Among 11 crystals of space group I-42m, a formation energy of -3.16 eV/atom, within 0.08 eV/atom, is sought. Each candidate is calculated in turn with r2SCAN in VASP. The candidates and their known mean atomic mass are as follows.

| candidate | mean atomic mass (u) |
|---|---|
| SrLaNb2O6 | 50.8 |
| Au2HgSiSe4 | 117.3 |
| LaGa2BiO6 | 58.3 |
| Cu2HgI4 | 119.3 |
| In4SbAsP2 | 89.7 |
| ZnCu2SiTe4 | 91.4 |
| TiCdCu2Te4 | 99.7 |
| GaCu2AgSe4 | 77.6 |
| Li2AgPSe4 | 58.6 |
| BeAg2SnS4 | 59.0 |
| Zn4Te3Se | 90.4 |

The choice is guided by earlier results for crystals of space group I-42m: a higher mean atomic mass usually comes with a higher formation energy. Starting with Au2HgSiSe4 gives a formation energy of -0.16 eV/atom. This is too high, so the next candidate has a lower mean atomic mass: SrLaNb2O6, with 50.8 u. It gives -3.11 eV/atom. That is close enough to the target, and this crystal is the one looked for.